The strain along [001] under uniaxial stress is varied until the mean nearest-neighbour distance of CsBiO3 (cubic perovskite) lies within 0.0010 Å of 2.3782 Å. The mean nearest-neighbour distance is obtained with PET-OMat-S in UPET. Only the settings -2.4, -1.6, -0.8 and 0 % are available for calculation.

The search starts at 0 %, which gives 2.3935 Å.

The last result was too high. The relevant physical fact is that stretching a crystal usually moves its atoms apart. Accordingly, -1.6 % was chosen next. This run gave 2.3778 Å.

The target is met within the tolerance. The search ends with this run.

Interpolation between the runs puts exactly 2.3782 Å at about -1.559 %.